NbC (rock salt): adjusting strain along [110] under uniaxial stress to reach a chosen product of resistivity and mean free path

We want to find the strain along [110] under uniaxial stress at which the product of resistivity and mean free path of NbC (rock salt) reaches 7.076 ×10⁻¹⁶ Ω m², within 0.007 ×10⁻¹⁶ Ω m². To answer this, we run calculations with r2SCAN in the unnamed plane-wave code. Our runs are limited to the settings -1.2, 0, +1.2 and +2.4 %.

The first run, at 0 %, gives 7.147 ×10⁻¹⁶ Ω m².
The value lies above the target. Since a single run does not tell us the direction, we try +1.2 % next and obtain 7.180 ×10⁻¹⁶ Ω m².
Since the last step moves the result away from the target, we turn around and run at -1.2 %. It yields 7.072 ×10⁻¹⁶ Ω m².
This lies within the tolerance of the target, so the search ends after three runs.